Finding the biaxial strain in the (0001) plane that gives ZrTiS4 (P-3m1) a chosen volume per atom

We want the biaxial strain in the (0001) plane at which ZrTiS4 (P-3m1) has a volume per atom of 19.0 Å³, with a tolerance of 0.1 Å³. Each run is a PBE+D3(BJ) calculation in GPAW 26.7.0. Only the following settings can be used in a run: -2.4, -1.2, 0, +1.2 and +2.4 %.

The first run, at 0 %, gives 19.9 Å³.

The next run uses −1.2 % and gives 19.4 Å³. This choice follows from two facts: the value so far is too high, and stretching a crystal usually gives it more volume.

A linear estimate from the last two runs puts the target near −2.2 %. We use the closest available setting, −2.4 %. It gives 19.0 Å³.

The value is close enough to the target of 19.0 Å³, so no further run is needed.